**Target density of states near the Fermi level for HfN (rock salt) and the share of Hf replaced by Li that yields it**

Target: a density of states near the Fermi level of 0.291 states/eV per atom for HfN (rock salt), within 0.005 states/eV per atom. The share of Hf replaced by Li is varied. Runs use PBEsol in VASP. Runs are available only at 0, 6.25, 12.5 and 25 %.

At 6.25 %, the first run gives 0.281 states/eV per atom. The result is too low. One point does not give a direction. So the next run is at 25 %, giving 0.119 states/eV per atom.

The last step moved away from the target. A run on the other side, at 0 %, gives 0.294 states/eV per atom. This meets the target of 0.291 states/eV per atom. No further runs.